# Finding the biaxial strain in the (110) plane at which AlAs (zinc blende) reaches a target mean nearest-neighbour distance

At which biaxial strain in the (110) plane does the mean nearest-neighbour distance of AlAs (zinc blende) come to 2.436 Å, within 0.003 Å? This was determined from LDA calculations in CP2K. Within this study, runs can be made at -4.5, -3, -1.5 and 0 % and at no other setting.

A first calculation at -3 % results in 2.393 Å. At this stage the result was too low. It is known that stretching a crystal usually moves its atoms apart, so 0 % was chosen next, giving 2.438 Å. No further settings were tried, as this value falls within the tolerance. The search thus required two runs. Exactly 2.436 Å would follow at approximately -0.13 %, as interpolated between the runs.